The aim is to find, among 10 crystals that contain iridium, one whose Fermi velocity is 2.600 ×10⁵ m/s within 0.100 ×10⁵ m/s. Candidates are done one at a time, with PBEsol in Quantum ESPRESSO 7.5. Before these calculations, all crystal structures had been relaxed with PBE.

The mean atomic mass of each candidate is already known:

```
candidate          mean atomic mass (u)
IrMo2 (fluorite)                 128.04
CuIrW2 (Pmm2)                    155.86
Co2NiIr (R-3m)                    92.19
Ir2Ru (CdI2 type)                161.84
MgIr2Sn (Heusler)                131.86
PtIrW2 (Pmm2)                    188.75
Co2NiIr (P4/mmm)                  92.19
IrW (P4/mmm)                     188.03
CoIr (NiAs type)                 125.58
Co2NiIr (Pmm2)                    92.19
```

For crystals that contain iridium, earlier results link mean atomic mass and Fermi velocity. A higher mean atomic mass usually comes with a higher Fermi velocity. The next candidate is chosen on this basis. CuIrW2 goes first and gives 3.931 ×10⁵ m/s. The result is above the target, so a crystal with a lower mean atomic mass comes next. This is IrMo2, with 128.04 u. Its result is 3.637 ×10⁵ m/s. This is above the target. A candidate with a lower mean atomic mass is needed, and Co2NiIr (P4/mmm) (92.19 u) is chosen. It gives 2.586 ×10⁵ m/s. This is the crystal that was sought. The search ends.